At which biaxial strain in its plane does the electron affinity of ZrSnN2Cl2 (single layer) reach 5.738 eV, within 0.010 eV? This is answered by calculations with PBEsol in VASP. The admissible settings are -2, -1, 0, +1 and +2 %, and no values between them are computed.

At -2 %, the starting point, the result is 5.544 eV. An extreme setting was used first, and the value it produced is below the target. Because no setting lies further out, the search proceeds inward to -1 %, which gives 5.614 eV.

A straight line through the last two points puts the target near +0.8 %. We run at +1 %, the nearest available setting, and obtain 5.709 eV. The last two results, joined by a straight line, meet the target at about +1.6 %. At +2 %, the available setting closest to this, the result is 5.744 eV. This is within the tolerance, so the search ends.

The table that follows summarizes every run above, ordered as performed.

\begin{tabular}{lr}
\hline
strain (\%) & electron affinity (eV) \\
\hline
-2 & 5.544 \\
-1 & 5.614 \\
1 & 5.709 \\
2 & 5.744 \\
\hline
\end{tabular}